Finding the pressure that gives MgTe (wurtzite) a chosen mean nearest-neighbour distance

We want the mean nearest-neighbour distance of MgTe (wurtzite) at 2.8193 Å, within 0.0040 Å. Calculations with MACE-MPA-0 in MACE tell us which pressure achieves this. We restrict the search to 0, 1, 2, 3 and 4 GPa, since these are the only settings at which a run is possible.

A first calculation at 2 GPa gives 2.7710 Å. So far the result is too low. We know that pressure usually brings the atoms closer together. This points us to 1 GPa, and the run there gives 2.7924 Å.

The last two runs, joined by a straight line, put the target at about -0.3 GPa. We take 0 GPa as the nearest setting and find 2.8174 Å. This result meets the target within the tolerance, and the search ends.